We search for the biaxial strain in the (110) plane that brings the Fermi velocity of GaRu (CsCl type) to 4.97 ×10⁵ m/s within 0.01 ×10⁵ m/s, using LDA in VASP 6.6.1. The setup permits calculations at -1, 0, +1 and +2 % and at no other settings.

Starting at 0 %, the result is 4.91 ×10⁵ m/s.

That lies below the target. One run cannot show which way to move, so the next run goes to -1 % and gives 4.96 ×10⁵ m/s. The run at -1 % returns 4.96 ×10⁵ m/s, which meets the target of 4.97 ×10⁵ m/s. We stop after two runs.